Searching crystals of space group R3m that contain oxygen for a chosen volume per atom

Here the question is which of 11 crystals of space group R3m that contain oxygen reaches a volume per atom of 19.8 Å³, within 0.3 Å³. We answer it by calculating one candidate after another with PBEsol in Quantum ESPRESSO 7.5.

Each candidate's mean atomic mass is known in advance, as the following table shows.

```
candidate	mean atomic mass (u)
ZrNbPb2O6	69
KIO3	43
Ti2O3	29
KBrO3	33
GaAsO3	39
BaHfO2	87
ScZnInO4	41
KClO3	25
CoPdSO	53
LiNiSO	28
RbBrO3	43
```

Earlier results indicate that, within crystals of space group R3m that contain oxygen, the volume per atom is mostly larger where the mean atomic mass is higher. This trend guides the selection.

1. The first candidate is CoPdSO, and its volume per atom is 12.5 Å³.
2. That is too low, so the next candidate has a higher mean atomic mass: BaHfO2, at 87 u. It gives 19.6 Å³.

This matches the target of 19.8 Å³, and the search stops after two runs.